# HgSe (zinc blende): the pressure required for a given volume per atom

Calculations with PBEsol in VASP 6.6.1 were used to find the pressure at which HgSe (zinc blende) has a volume per atom of 26.33 Å³, within 0.20 Å³. Calculations are restricted to the settings 0, 2, 4, 6 and 8 GPa, and no others can be run.

The first run, at 0 GPa, gave 29.02 Å³. The run so far gave a value that is too high, and pressure lowers the volume per atom. This points towards 4 GPa, which was run next and gave 27.17 Å³. A straight line through the last two results gives about 5.8 GPa for the target. The nearest available setting is 6 GPa, which gave 26.46 Å³. This agrees with the target of 26.33 Å³ within the tolerance. In total, three runs were made.